## ZnS (zinc blende): matching a target lattice parameter a by adjusting the pressure

The question here is at which pressure the lattice parameter a of ZnS (zinc blende) reaches 5.254 Å, within 0.005 Å. We answer it with WC calculations in GPAW. Runs can be done at 0, 1.5, 3, 4.5 and 6 GPa, but not at any setting in between or beyond.

A first calculation at 0 GPa yields 5.353 Å. The value we have is too high, and we know that pressure usually shortens the lattice parameters. That points us to 3 GPa. This run gives 5.291 Å. Drawing a straight line through the last two points puts the target near 4.8 GPa, so we run at 4.5 GPa, the closest setting available, and get 5.264 Å. The last step went the right way but not far enough, so the next run is at 6 GPa, further on. It gives 5.239 Å. The search ends without a match. The neighbouring settings 4.5 GPa and 6 GPa give results on either side of 5.254 Å, and neither falls within the tolerance. Closest is 4.5 GPa, at 5.264 Å. Drawing a straight line between them puts the target at roughly 5.1 GPa.

All runs from this study are collected in the following table, from first to last.

```
pressure (GPa)  a (Å)
0               5.353
3               5.291
4.5             5.264
6               5.239
```